At which biaxial strain in the (111) plane does the mean nearest-neighbour distance of Sr2MgIrO6 (Fm-3m) come to 2.132 Å, within 0.001 Å? This was determined from PET-OMat-S calculations performed in UPET. Runs are available at -1, 0, +1 and +2 % and at no other settings.

We began at 0 %, which yielded 2.129 Å. The value obtained so far was too low. Since stretching a crystal usually moves its atoms apart, the next run used +2 %, which gave 2.132 Å. With this value inside the tolerance, the search was concluded.